**A search of crystals that contain tin by formation energy**

Among 9 crystals that contain tin, I searched for one with a formation energy of -2.15 eV/atom, within 0.09 eV/atom. The calculations used MACE-MPA-0 in MACE, one candidate per run. I looked up the volume per atom for each candidate in earlier calculations. The table below lists them.

<table>
<tr><th>candidate</th><th>structure</th><th>volume per atom (Å³)</th></tr>
<tr><td>CdCu2SnO4</td><td>P312</td><td>14.6</td></tr>
<tr><td>Sr2TiSnO6</td><td>I4/m</td><td>12.9</td></tr>
<tr><td>KSn2BiO6</td><td>Pmm2</td><td>14.2</td></tr>
<tr><td>BaSn2PbO6</td><td>I-42m</td><td>14.3</td></tr>
<tr><td>Ti2SnPbS6</td><td>P4/mmm</td><td>21.2</td></tr>
<tr><td>CdSnSe2</td><td>P4/mmm</td><td>25.6</td></tr>
<tr><td>Sc2SiSnO7</td><td>Cm</td><td>13.3</td></tr>
<tr><td>Sn4Te3S5</td><td>R3m</td><td>27.9</td></tr>
<tr><td>BaSnO3</td><td>R32</td><td>16.7</td></tr>
</table>

For crystals that contain tin, earlier results link the two properties. Those with a larger volume per atom mostly have a higher formation energy. I picked candidates on that basis.

The first candidate is CdSnSe2. Its formation energy comes out as -0.46 eV/atom. Too high, so I picked BaSnO3, whose volume per atom is smaller at 16.7 Å³. Its result is -2.11 eV/atom. That matches the target of -2.15 eV/atom. The search ends with this crystal, after two runs.